The task is to find the pressure at which the volume per atom of LaTaTe (P4/nmm) reaches 28.7 Å³, within 0.2 Å³. We answer this with MACE-MPA-0 calculations in MACE. In this workflow the setting can take the values 0, 2, 4 and 8 GPa and nothing in between.

The search begins with a run at 0 GPa, which gives 29.6 Å³. The next run uses 2 GPa. It was chosen because the value so far is too high and because pressure lowers the volume per atom. The result is 28.7 Å³. Since this is close enough to 28.7 Å³, within the tolerance, no further runs are needed. The search took two runs in total.